# Biaxial strain in the (001) plane as a control on the mean nearest-neighbour distance of ZrInCuBi (P4/nmm)

We sought the biaxial strain in the (001) plane at which the mean nearest-neighbour distance of ZrInCuBi (P4/nmm) reached 2.8752 Å to within 0.0030 Å, using MACE-MPA-0 calculations in MACE. The available runs covered -2, -1, 0, +1 and +2 % and no other settings.

We started at +1 %, which gave 2.9210 Å. The result so far was too high. It is known that stretching a crystal usually moves its atoms apart, so 0 % was chosen next and gave 2.9066 Å.

Following a straight line through the previous two runs to about -2.2 %, we ran at the nearest setting, -2 %, and obtained 2.8771 Å. This was within the tolerance, and the search ended after three runs.